Calculations with PBEsol in VASP are used to search 12 crystals that contain sulfur for one whose shear modulus comes to 8.70 GPa, allowing a deviation of 0.90 GPa, with one candidate calculated at a time.

The volume per atom of each candidate, known from earlier calculations, is listed in the following table.

| candidate | structure | volume per atom (Å³) |
|---|---|---|
| YTaS4 | P2/c | 21.062 |
| Na2HgSnSe3S | Cm | 26.710 |
| Mg2Hg2SeS3 | P3m1 | 24.848 |
| InTlAg2S4 | I-4 | 24.374 |
| RbKS3 | Cmc2_1 | 27.545 |
| LiGeBS4 | I-4 | 18.703 |
| Hg2TeS | P-4m2 | 29.886 |
| InTlS2 | I4/mcm | 24.761 |
| Zn5TeSeS3 | Imm2 | 21.458 |
| BaSnS2 | R-3m | 28.140 |
| BaTiS3 | R3m | 21.843 |
| Rb4MoS4 | P-43m | 32.054 |

Earlier results for crystals that contain sulfur show that those with a larger volume per atom mostly have a lower shear modulus, and this trend guides the choice of candidates.

The first crystal calculated is Hg2TeS, which gives 11.73 GPa.

The result is too high, so a candidate with a larger volume per atom is needed, and Rb4MoS4, at 32.054 Å³, gives 8.35 GPa.

It follows that this is the crystal being looked for, found after two runs.